This entry records a search for the pressure at which Cu (fcc) attains a volume per atom of 11.19 Å³ to within 0.04 Å³, using r2SCAN in the unnamed code. Calculations for this entry are available only at 0, 4, 8, 12 and 16 GPa.

Starting at 0 GPa, the calculation gives 11.43 Å³. Given that pressure lowers the volume per atom, a result that is too high calls for a move toward 8 GPa. The run there gives 10.93 Å³. A linear estimate from the last two results puts the target near 3.8 GPa, so the next run is at 4 GPa, the closest setting available, and gives 11.17 Å³. The value is close enough to the target of 11.19 Å³, which ends the search after three runs.

The following table gathers all of these runs in the order in which they were carried out.

| pressure (GPa) | volume per atom (Å³) |
|---|---|
| 0 | 11.43 |
| 8 | 10.93 |
| 4 | 11.17 |